This entry finds the biaxial strain in the (001) plane at which the volume per atom of SiGe7 (C2/m) reaches 22.722 Å³, within 0.030 Å³. Calculations with PBEsol in GPAW 26.7.0 supply each value. Only the settings -0.5, 0, +0.5 and +1 % are available for this search.

A first run at 0 % returns 22.559 Å³.

The current value is too low. It is known that stretching a crystal usually gives it more volume. This points the search to +1 %, and the run there gives 22.907 Å³.

A straight line through the two latest results meets the target near +0.47 %. The closest available setting is +0.5 %, which gives 22.733 Å³.

This result is close enough to 22.722 Å³, and the search ends after three runs.